At which share of Cd replaced by Zn does the band gap of CdTe (zinc blende) reach 1.111 eV, within 0.030 eV? This is answered here by calculations with LDA in CP2K. For reference, the available settings are 0, 25, 50, 75 and 100 %, and no others.

We begin at 50 %, which gives 0.906 eV. Since the result is too low and the direction is not yet known, the next run is at 100 %. It yields 1.380 eV. A linear estimate from the last two runs puts the target near 72 %. The closest setting that can be used is 75 %, and it gives 1.119 eV. This lies within the tolerance, so the search ends after three runs.